Substitution energy across bismuth-doped crystals: search for a target value

Candidates come from a set of 11 bismuth-doped crystals, and PET-OMat-S calculations in UPET give the substitution energy of each in turn until one reaches 2.531 eV, within 0.200 eV. The table below collects the distance to the site's neighbours of the candidates from earlier calculations.

```
candidate  crystal structure                      defect  mean distance to neighbours (Å)
NiS                rock salt  Bi-doped, cell of 28 atoms                             2.81
Mg2InSbN4             Pmn2_1  Bi-doped, cell of 32 atoms                             2.15
GaAlSb2                P-4m2  Bi-doped, cell of 32 atoms                             2.76
SiGeS4                   I-4  Bi-doped, cell of 30 atoms                             2.64
WSiGe                   I4mm  Bi-doped, cell of 27 atoms                             2.80
Cd2SiGeO6                 R3  Bi-doped, cell of 40 atoms                             2.23
MgZnSnO4                Imma  Bi-doped, cell of 28 atoms                             2.26
ZrGeO4                P4/nbm  Bi-doped, cell of 24 atoms                             2.15
Hf3TiN2                   Cc  Bi-doped, cell of 36 atoms                             2.60
MgAgSb                P4/nmm  Bi-doped, cell of 24 atoms                             3.11
HfTi3CN3                 R3m  Bi-doped, cell of 32 atoms                             2.37
```

For bismuth-doped crystals, earlier results indicate that the distance to the site's neighbours and the substitution energy mostly move in opposite directions. The search therefore picks candidates by their distance to the site's neighbours. First, we calculate Bi-doped ZrGeO4 and obtain 3.354 eV. This is too high, so the next candidate has a larger distance to the site's neighbours: Bi-doped MgZnSnO4, at 2.26 Å. It gives 2.726 eV. This crystal is the one the search looks for, so the search ends here.